### Search for the biaxial strain in the (001) plane that gives Ga2O3 (C2/m) the wanted volume per atom

At which biaxial strain in the (001) plane does the volume per atom of Ga2O3 (C2/m) reach 11.58 Å³, within 0.04 Å³? This was determined with GFN1-xTB calculations in tblite. Only the settings -2.4, -1.2, 0, +1.2 and +2.4 % were accessible in the calculations.

The first run, at 0 %, gives 11.18 Å³. Given that stretching a crystal usually gives it more volume, and that the value so far is too low, the next setting is +2.4 %. It gives 11.58 Å³. This lies within the tolerance, so the search ends here.